**Searching among crystals of the Cu3Au type that contain thallium for a target formation energy**

Which of 9 crystals of the Cu3Au type that contain thallium has a formation energy of −0.251 eV/atom, within 0.006 eV/atom, is settled here by calculating the candidates one after another with PBE in VASP. Values of the mean nearest-neighbour distance, known from earlier calculations, are collected below for all candidates.

```
candidate	mean nearest-neighbour distance (Å)
CaTl3	3.462
LaTl3	3.466
LuTl3	3.363
La3Tl	3.594
Sc3Tl	3.208
PrTl3	3.435
GdTl3	3.399
Nd3Tl	3.528
YTl3	3.379
```

The choice of the next candidate draws on earlier results for crystals of the Cu3Au type that contain thallium: there, a larger mean nearest-neighbour distance mostly accompanies a lower formation energy.

A first calculation for LaTl3 yields −0.344 eV/atom. With the value too low, LuTl3 follows, having a smaller mean nearest-neighbour distance of 3.363 Å. It gives −0.112 eV/atom. The last two results, joined by a straight line, point to a mean nearest-neighbour distance of about 3.425 Å. With 3.435 Å, PrTl3 comes closest of the remaining candidates. Its result is −0.338 eV/atom. Drawing a straight line through the last two results places the target near a mean nearest-neighbour distance of 3.407 Å. The closest remaining candidate is GdTl3, with 3.399 Å, which yields −0.250 eV/atom. The tolerance is satisfied, which identifies this crystal as the one the search was looking for.